## A target density among crystals that contain chlorine

Task: find, among 15 crystals that contain chlorine, a crystal whose density is 3.2 g/cm³ (tolerance 0.1 g/cm³). Method: PBE, program: unnamed code, one candidate per run. The following table lists the mean atomic mass of the candidates, which is known beforehand.

| candidate | structure | mean atomic mass (u) |
|---|---|---|
| AgCl | I-4m2 | 71.66 |
| SiCl5 | P-62m | 34.22 |
| PdCl4 | I4/mmm | 49.64 |
| RbLa2Cl2 | P6/mmm | 86.84 |
| SiCl3 | P6_3/m | 33.61 |
| Cd2Cl3 | Pm-3m | 66.23 |
| BiCl2 | rutile | 93.29 |
| NaCl3 | Pm-3n | 32.34 |
| CaCl | wurtzite | 37.76 |
| Zr2GeCl4 | P6mm | 56.70 |
| Y2SiClF | P3m1 | 52.07 |
| CdCoCl4 | Cmmm | 52.19 |
| AuRuCl4 | Cmmm | 73.31 |
| BaGaSiCl | P-6m2 | 67.65 |
| Be2Cl3 | R-3c | 24.87 |

Among crystals that contain chlorine, a higher mean atomic mass has mostly gone with a higher density in earlier results. The search uses this as a guide.

We start with AuRuCl4. The result is 4.7 g/cm³. To lower the result, PdCl4 is taken next, with a lower mean atomic mass of 49.64 u. It gives 2.8 g/cm³. The linear estimate from the last two results is a mean atomic mass of about 54.62 u. The closest remaining candidate is Zr2GeCl4, at 56.70 u, which gives 3.3 g/cm³. This is the crystal that was looked for. The search took three runs.